Transverse strain of Si8Ge3Sn (P3m1) as a function of strain along [0001] under uniaxial stress

For Si8Ge3Sn (P3m1), the transverse strain depends on the strain along [0001] under uniaxial stress. Using SevenNet-l3i5 in SevenNet, we search for the strain along [0001] under uniaxial stress that gives -0.255 %, within 0.050 %. Consider only -2, -1, +1 and +2 %, since runs at any other setting are not possible here.

Start with -2 %. The result is 0.501 %. The value so far is too high. Since a crystal that is stretched in one direction usually shrinks across it, the next setting is +1 %. It gives -0.238 %. The tolerance is satisfied, and the search is complete.